### A search among crystals that contain platinum for a given volume per atom

Which of 13 crystals that contain platinum has a volume per atom of 13.96 Å³, within 0.30 Å³? The volume per atom is calculated for one candidate at a time, with PBEsol in VASP.

The candidates and their known mean atomic masses are listed below.

| candidate | structure | mean atomic mass (u) |
|---|---|---|
| PdPt7Si7Ge | P1 | 108.83 |
| NiPt2Ru | P4/mmm | 137.48 |
| Al4CoCu2Pt | Cmmm | 61.13 |
| Ni2PtRu | R-3m | 103.38 |
| Co2Ni4PdPt | Pmmm | 81.77 |
| Cu2Pt | Cmcm | 107.39 |
| Al4NiPt3 | R3 | 93.98 |
| MnCoPt2B2 | Cm | 87.61 |
| InPt2Bi | Pmn2_1 | 178.49 |
| PtRhRu2 | I4/mmm | 125.03 |
| Cd3Pt3Sn2 | Pmm2 | 144.99 |
| GaFe2Pt | F-43m | 94.12 |
| Cu2Pt3 | P-3m1 | 142.47 |

We choose candidates using a trend in earlier results for crystals that contain platinum. In these, the volume per atom is mostly larger when the mean atomic mass is higher.

The first candidate is InPt2Bi. Its volume per atom comes out at 19.93 Å³.

Since the value is too high, we move to a lower mean atomic mass. The candidate is Cu2Pt (107.39 u), which gives 12.73 Å³.

A straight line through the last two points suggests a mean atomic mass of about 119.54 u. The candidate left that comes nearest is PtRhRu2, with 125.03 u. It gives 13.75 Å³.

This crystal is the one we looked for. The search ends here.